## Selection of a crystal with a given formation energy from crystals that contain niobium

A formation energy of -1.894 eV/atom, within 0.100 eV/atom, is looked for among 12 crystals that contain niobium. Candidates are calculated singly with PBE in SIESTA 5.4.2. For reference, mean nearest-neighbour distance is listed below for all candidates, taken from calculations made earlier.

| candidate | structure | mean nearest-neighbour distance (Å) |
|---|---|---|
| Hf5NbC2N4 | P-3m1 | 2.2676 |
| TiNb2VO8 | C222 | 1.9887 |
| TaNbCN | Cm | 2.2337 |
| Li2TaNbS6 | R-3 | 2.4551 |
| HfTiNbN3 | I4mm | 2.1511 |
| Ta2Nb3P5 | P-6m2 | 2.5463 |
| TaNbP2O8 | Immm | 1.7920 |
| Nb2O5 | P2/m | 1.9348 |
| TaNbMnMo3 | R3m | 2.7344 |
| TaNbRu2O8 | Immm | 2.0114 |
| Nb2VSn | Ama2 | 2.6748 |
| Nb4AlC3 | P6_3/mmc | 2.2894 |

Previous calculations on crystals that contain niobium mostly show a higher formation energy for those with a larger mean nearest-neighbour distance. The search was guided accordingly. A first calculation for Nb4AlC3 yields -0.656 eV/atom. With the result above the target, Nb2O5 is calculated next, as its mean nearest-neighbour distance of 1.9348 Å is smaller. This yields -2.750 eV/atom. The linear estimate from the last two results is a mean nearest-neighbour distance of about 2.0798 Å. The remaining candidate nearest to that is TaNbRu2O8, at 2.0114 Å, and it gave -1.884 eV/atom. The search is complete at this point. The crystal sought is this one, found after three runs.